Searching crystals of space group I-4 that contain tellurium for a target effective hole mass

The search covers 13 crystals of space group I-4 that contain tellurium. The goal is an effective hole mass of 0.25 mₑ, within 0.01 mₑ. One by one, candidates get a PBEsol calculation in VASP. Earlier calculations give the band gap of each candidate. The table lists them.

\begin{tabular}{lr}
\hline
candidate & band gap (eV) \\
\hline
NaLiGa2Te4 & 1.60 \\
Al2CuAuTe4 & 0.76 \\
MgZnAlCuTe4 & 1.34 \\
Ga2CdTe4 & 1.11 \\
ZnIn2Te4 & 0.85 \\
In2CdTe4 & 0.78 \\
Al2CdTe4 & 1.69 \\
AlInHgTe4 & 0.94 \\
LiGa2CuTe4 & 0.86 \\
LiGa2AgTe4 & 1.03 \\
InTlTe5 & 0.32 \\
GaInCdTe4 & 0.91 \\
AlInAg2Te4 & 0.57 \\
\hline
\end{tabular}

Earlier results give a useful hint, at least for crystals of space group I-4 that contain tellurium. The band gaps and effective hole masses mostly move together. So a candidate with a larger band gap likely has a larger effective hole mass.

1. For Al2CdTe4, the first candidate, the effective hole mass is 0.28 mₑ.
2. That is too high. So the next crystal should have a smaller band gap. We pick MgZnAlCuTe4, with 1.34 eV. It gives 0.31 mₑ.
3. The rule of thumb fails for MgZnAlCuTe4. Its result lies further off. Clearly the band gap is not the only factor, so the search goes on. To bring the value down, we need a smaller band gap. LiGa2AgTe4 has 1.03 eV and gives 0.25 mₑ.

This is the crystal the search was looking for.